## Search for the strain along [001] under uniaxial stress at which Ba2TiRuO6 (P4/mmm) reaches a given quasiparticle mass enhancement

Task: find the strain along [001] under uniaxial stress at which the quasiparticle mass enhancement of Ba2TiRuO6 (P4/mmm) reaches 2.08, within 0.01. Each run calculates the quasiparticle mass enhancement with PBEsol+DMFT in w2dynamics. The structures were relaxed beforehand with r2SCAN. The DMFT results are for the paramagnetic state at 600 K. The available settings are 0, +0.8, +1.6 and +2.4 %. Runs at other settings are not possible.

At 0 %, the first calculation gives 2.12. Result of the first run, at the edge of the range: too high. The search therefore moves to the only side left and runs +1.6 %, obtaining 2.06.

The last two runs give a linear estimate of about +1.07 %, so the next run is at +0.8 %, the nearest available setting. It gives 2.08. The tolerance is met, which completes the search after three runs.